The aim is to identify, among 11 crystals of space group C2, one whose formation energy equals -0.3774 eV/atom within 0.0900 eV/atom. Each candidate is calculated separately in VASP 6.6.1 using PBEsol. The mean nearest-neighbour distance of each candidate is known from earlier calculations and is listed below.

| candidate | mean nearest-neighbour distance (Å) |
|---|---|
| ZnCdCu4Sn2S8 | 2.3133 |
| SnCO4 | 1.6443 |
| Sc4ZnCdSe8 | 2.5188 |
| Al2GaIn2N5 | 1.9514 |
| In5Sb2AsN2 | 2.3538 |
| Si3Sn3N8 | 1.8010 |
| SiSnSe4 | 2.3538 |
| KCrP2O7 | 1.6811 |
| TaNbAl2O8 | 1.8516 |
| HfW2O6 | 1.9128 |
| Cd2Si2Sb3As | 2.5279 |

The search is guided by earlier results for crystals of space group C2: in these, a larger mean nearest-neighbour distance is mostly accompanied by a higher formation energy.

For the first candidate, KCrP2O7, the calculation yields -2.2559 eV/atom.

With the value too low, ZnCdCu4Sn2S8 is chosen next for its larger mean nearest-neighbour distance of 2.3133 Å. The calculation returns -0.4575 eV/atom.

This lies within the tolerance around the target of -0.3774 eV/atom, so this crystal is the one sought. The search required two runs.